This search looks for the pressure at which GdYN2 (P-6m2) reaches a density of 6.84 g/cm³, within 0.03 g/cm³. I ran the calculations with AM05+U in VASP. I can only run calculations at the following settings: 0, 5, 10 and 15 GPa.

I began with a run at 0 GPa, which gave 6.59 g/cm³. The last value was too low. Because pressure raises the density, I chose 10 GPa for the next run, and it gave 7.04 g/cm³.

A straight line through the last two runs reaches the target at about 5.6 GPa. The nearest available setting is 5 GPa, which gave 6.83 g/cm³. The result lies within the tolerance of the target, so no further runs are needed.

The table below lists all runs described above in the order in which I made them.

```
pressure (GPa)  density (g/cm³)
0                          6.59
10                         7.04
5                          6.83
```